Target: a mean nearest-neighbour distance of 1.9181 Å ± 0.0009 Å for TiSiC2 (P3m1). Setting varied: biaxial strain in the (11-20) plane. Method: PBEsol, run in GPAW 26.7.0. Only the settings -0.8, 0, +0.8 and +1.6 % are available for runs.

Starting at +0.8 %, the result is 1.9198 Å. -0.8 % is chosen next, because the value is too high and stretching a crystal usually moves its atoms apart. It gives 1.9079 Å. The target lies between the results at -0.8 % and +0.8 %, so the next run is at 0 %. It gives 1.9155 Å. The target 1.9181 Å lies between the results of the neighbouring settings 0 % and +0.8 %, yet both miss the tolerance. Closest: +0.8 %, giving 1.9198 Å. Linear interpolation puts the target at about +0.48 %.